**Search over strain along [010] under uniaxial stress for a target transverse strain in ScGa2PO7 (Cm)**

Using LDA in VASP, the strain along [010] under uniaxial stress is varied until the transverse strain of ScGa2PO7 (Cm) lies within 0.040 % of 0.386 %. The available settings were limited to -1.5, -0.75, +0.75 and +1.5 %.

A first run is made at -0.75 % and gives 0.186 %. It is known that a crystal that is stretched in one direction usually shrinks across it. With the current value too low, this points to -1.5 %, and the result there is 0.366 %. This is within the tolerance, and the search ends after two runs.